This section reports on a search for the biaxial strain in the (100) plane at which YTaO4 (P2/c) attains an effective electron mass of 1.610 mₑ, with a tolerance of 0.006 mₑ. All runs use PBEsol in Quantum ESPRESSO 7.5. Only the settings -3, -1.5, 0 and +3 % are open to calculation in the present work.

The initial run was made at 0 % and produced 1.663 mₑ.

As the value is too high and the direction of the dependence is not yet known, a second run followed at +3 %, with the result 1.859 mₑ.

A linear estimate from the last two results places the target at about -0.8 %. The run was made at -1.5 %, the closest setting available, and yielded 1.613 mₑ.

At -1.5 %, the result of 1.613 mₑ lies within the tolerance, and the search was concluded after three runs.

A summary of every run described above follows, listed in the order in which the runs were completed.

\begin{tabular}{lr}
\hline
strain (\%) & electron mass (mₑ) \\
\hline
0 & 1.663 \\
3 & 1.859 \\
-1.5 & 1.613 \\
\hline
\end{tabular}